## A target mean nearest-neighbour distance among crystals of four elements

Which crystal, of 8 crystals of four elements, reaches a mean nearest-neighbour distance of 1.52 Å, within 0.02 Å? Candidates are calculated singly with MS-B86bl in VASP 6.6.1. Each candidate's mean atomic mass, known beforehand, is given below.

```
candidate            mean atomic mass (u)
YScCO (P6_3mc)                      40.47
HfTaVC3 (Imm2)                      74.40
TaAlCoRu (P4mm)                     91.98
TaAlCoPt (P4mm)                    115.49
CdHgSeS (P3m1)                     106.01
In8CoCuPd2 (I4/mmm)                104.49
Ba2TiSnO6 (Fm-3m)                   53.72
ZnCd2C3N6 (C2/m)                    34.19
```

In earlier results for crystals of four elements, mean atomic mass and mean nearest-neighbour distance mostly rise together. A candidate with a higher mean atomic mass is therefore expected to have a larger mean nearest-neighbour distance.

1. The search starts with Ba2TiSnO6, which gives 2.19 Å.
2. The result exceeds the target, so a crystal with a lower mean atomic mass follows. ZnCd2C3N6, with 34.19 u, gives 1.51 Å.

The result lies within the tolerance, so this is the crystal being sought.